# Finding the biaxial strain in the (001) plane that gives GaAlN2 (P-4m2) the wanted density

To find the biaxial strain in the (001) plane that brings the density of GaAlN2 (P-4m2) to 4.563 g/cm³, within a tolerance of 0.009 g/cm³, a sequence of RPBE calculations was run with ABINIT. Only the settings -2, -1, 0, +1 and +2 % are accessible to the calculations, which restricts the comparison to these points.

A calculation at 0 % provides the starting value of 4.519 g/cm³. The result so far was too low, and since stretching a crystal usually lowers its density, the next run used -1 %, which gave 4.564 g/cm³. Since this meets the target of 4.563 g/cm³ within the tolerance, the search ended here, having required two runs in all.